This section finds the biaxial strain in the (0001) plane that gives Rb2PdC2 (P-3m1) a mean nearest-neighbour distance of 2.1726 Å, within 0.0020 Å. All runs used PBE as implemented in Quantum ESPRESSO 7.5. Only -1.5, -0.75, 0, +0.75 and +1.5 % are available as settings for the runs.

Starting at 0 %, we obtain 2.1896 Å. It is known that stretching a crystal usually moves its atoms apart. The result so far was too high, so the next setting was -0.75 %. This gave 2.1806 Å.

A straight line through the last two runs reaches the target at about -1.42 %. The nearest available setting is -1.5 %, which gives 2.1716 Å. The result is close enough to 2.1726 Å, so no further runs were needed.